Question: at which biaxial strain in the (001) plane does the density of GeSnTe2 (P4/mmm) come to 6.166 g/cm³, within 0.020 g/cm³? I answer it with r2SCAN calculations in VASP 6.6.1. Only 0, +1, +2 and +3 % can be computed, so I stay with those.

The first run, at 0 %, gives 6.279 g/cm³.

Current result: too high. Because stretching a crystal usually lowers its density, the next setting is +1 %. It gives 6.155 g/cm³.

This is close enough to 6.166 g/cm³. The search ends after two runs.

By interpolation, I estimate 6.166 g/cm³ at about +0.91 %.